## Adjusting biaxial strain in the (111) plane to set the minimum direct gap of MgO (rock salt)

The aim was a minimum direct gap of 5.59 eV for MgO (rock salt), with a tolerance of 0.04 eV, reached by varying the biaxial strain in the (111) plane. All runs were done in Quantum ESPRESSO at the r2SCAN level. Structural relaxation had been done beforehand with PBE. Runs were available for -2.4, -1.2, 0, +1.2 and +2.4 %, and only for these.

The search began at +1.2 %, which gave 5.01 eV. A second run was made at +2.4 %, because the value was too low and one run did not show the direction. This run gave 4.75 eV. The straight line through the last two points crossed the target at about -1.5 %. At -1.2 %, the nearest setting, the result was 5.44 eV. A linear estimate from the last two runs put the target at about -2.0 %. The run was made at -2.4 %, the closest setting available, and gave 5.59 eV. The search ended here, since the result was within the tolerance.